### A search among crystals that contain rubidium for a given minimum direct gap

The goal was to identify which of 9 crystals that contain rubidium has a minimum direct gap of 0.45 eV to within 0.08 eV. For this purpose, the minimum direct gap was calculated with PBEsol in PySCF, one candidate after another. Prior to these calculations, the crystal structures were relaxed with r2SCAN. The mean atomic mass of each candidate is already known and is listed in the following table.

```
candidate,structure,mean atomic mass (u)
Rb2AgI3,P-3m1,109.92
Rb2Se,antifluorite,83.30
RbI,rock salt,106.18
RbTaO3,cubic perovskite,62.88
Rb2Te,antifluorite,99.51
Rb2O,antifluorite,62.31
Rb2PtI6,Fm-3m,125.27
RbCl,rock salt,60.46
RbBr,rock salt,82.69
```

For crystals that contain rubidium, a higher mean atomic mass has mostly been found alongside a smaller minimum direct gap in earlier results, which informed the order in which candidates were examined.

The initial calculation, for RbCl, gives 4.73 eV. This is above the target, so we turned to a crystal with a higher mean atomic mass, namely Rb2PtI6 (125.27 u), which gives 0.45 eV. This candidate is accordingly the crystal in question, which brought the search to an end.